The question is which of 11 crystals of space group P3m1 has a mean nearest-neighbour distance of 2.66 Å, within 0.03 Å. I calculate the mean nearest-neighbour distance for one candidate at a time with PBEsol in Quantum ESPRESSO.

The mean atomic mass is already known for each candidate:

<table>
<tr><th>candidate</th><th>mean atomic mass (u)</th></tr>
<tr><td>ZnCdSeS</td><td>72.21</td></tr>
<tr><td>TiNb2CN2</td><td>45.62</td></tr>
<tr><td>ZnBeTe2</td><td>82.40</td></tr>
<tr><td>GaCuSeS</td><td>61.08</td></tr>
<tr><td>Zn3CdTe4</td><td>102.37</td></tr>
<tr><td>GaCuSeO</td><td>57.06</td></tr>
<tr><td>InTlBi2</td><td>184.29</td></tr>
<tr><td>VFeC</td><td>39.60</td></tr>
<tr><td>HgPbSe2</td><td>141.43</td></tr>
<tr><td>MgZnCdSe3</td><td>73.17</td></tr>
<tr><td>LaScS3</td><td>56.01</td></tr>
</table>

Earlier results for crystals of space group P3m1 show that those with a higher mean atomic mass mostly have a larger mean nearest-neighbour distance. I use this to guide the choice of the next candidate.

The first candidate is GaCuSeO, which gives 2.03 Å. Since the result falls short of the target, I choose HgPbSe2, with a higher mean atomic mass of 141.43 u. It yields 2.72 Å. Too high. The next candidate has a lower mean atomic mass: Zn3CdTe4 (102.37 u). The result is 2.65 Å. That matches the target of 2.66 Å within the tolerance, and I stop after three runs.